**Biaxial strain in the (0001) plane as a means to set the effective hole mass of W4Se5S3 (P3m1)**

revTPSS calculations with VASP 6.6.1 locate the biaxial strain in the (0001) plane giving W4Se5S3 (P3m1) an effective hole mass of 0.72 mₑ (tolerance 0.02 mₑ). The calculations use structures previously relaxed with r2SCAN+D3(BJ). Calculations are available only at -2, -1, 0, +1 and +2 %.

We begin at -1 % and obtain 0.92 mₑ. This is too high, and one run does not show the direction, so a second run follows at -2 %. It gives 1.04 mₑ. From a straight line through the last two points, the target lies near +0.7 %. The run at +1 %, closest to it, yields 0.76 mₑ. The direction is right, the step too small. At +2 %, further on, the result is 0.71 mₑ. With this result within tolerance, the search for 0.72 mₑ ends.